# Al2O3 (R-3c): dependence of the formation energy on share of Al replaced by Y

Calculations with PBEsol in SIESTA were used to find the share of Al replaced by Y that brings the formation energy of Al2O3 (R-3c) to -3.5003 eV/atom within 0.0040 eV/atom. Within this data set, the setting takes the values 0, 25, 50, 75 and 100 % only.

The first run, at 100 %, gives -3.7209 eV/atom. An end setting was used first and its value is too low. Only one side is left to search, and 75 % comes next, with -3.5104 eV/atom. The last step went in the right direction but not far enough, so the next run was made further on, at 50 %. It gives -3.4994 eV/atom. With this result inside the tolerance, the search is complete. It required three runs.